# Finding the shear strain between [110] and [001] that gives TaCo2Ir (P4/mmm) a target mean nearest-neighbour distance

At what shear strain between [110] and [001] does TaCo2Ir (P4/mmm) reach a mean nearest-neighbour distance of 2.6119 Å, within 0.0020 Å? I worked it out with PBE calculations in VASP. The only settings I can do runs at are 0, +1.12, +2.25 and +3.38 %.

At 0 % the first calculation gives 2.6427 Å.

With the first run placed at one end of the range of settings and its result too high, all remaining candidates lie on a single side. Among them, +2.25 % comes next, and it gives 2.6217 Å.

The straight line through the last two results hits the target around +3.3 %. The closest setting is +3.38 %, and that gives 2.6112 Å.

That falls inside the tolerance, and the search took three runs in total.